Adjusting pressure to reach a set mean nearest-neighbour distance in Si5Ge2C5 (Cm)

This search looked for the pressure that brought the mean nearest-neighbour distance of Si5Ge2C5 (Cm) to 1.8235 Å, with a tolerance of 0.0020 Å, using PBE in VASP. Runs were possible only at the following settings: 0, 4, 8 and 12 GPa.

A first calculation was made at 0 GPa. The result was 1.8438 Å. Because pressure usually brings the atoms closer together, a result that was too high indicated which side to search next. The workflow ran 8 GPa and obtained 1.8175 Å.

The target lay between the results at 0 GPa and 8 GPa, so the next run was made at 4 GPa, between the two. It gave 1.8297 Å. The target of 1.8235 Å fell between the results of 4 GPa and 8 GPa, two neighbouring settings, and neither result was within the tolerance. The search therefore ended without a match. Of the two, 8 GPa came closest, with 1.8175 Å. Interpolating linearly between the two results gave an estimate of about 6.0 GPa for the target.